The question here is which biaxial strain in the (0001) plane sets the density of Zn2SeS (P3m1) to 4.669 g/cm³, within 0.005 g/cm³, and we answer it with PBE+D3(BJ) calculations in SIESTA 5.4.2. Only the settings -0.5, 0, +0.5 and +1 % are open to calculation.

The search begins at +1 %, where the result is 4.604 g/cm³. So far the result is too low, and stretching a crystal usually lowers its density. The search therefore continues with 0 % and obtains 4.667 g/cm³. This lies within the tolerance of the target, so the search ends.